For Ba2Ru2N3F3 (Fmm2), the uniaxial stress depends on strain along [100] under uniaxial stress. Which value gives 0.474 GPa, within 0.090 GPa? PBE calculations in VASP 6.6.1 decide. We may pick from -1.6, -0.8, +0.8 and +1.6 %. No other setting can be run.

Run one is at +1.6 %. It yields 0.772 GPa.

Our value is too high. Because more stretching needs more tensile stress, the search moves toward -0.8 %. That run gives -0.461 GPa.

Next comes a linear estimate. The last two runs point to about +1.02 %. At +0.8 %, the closest setting, the result is 0.417 GPa.

Close enough. The target of 0.474 GPa is reached, and the search ends after three runs.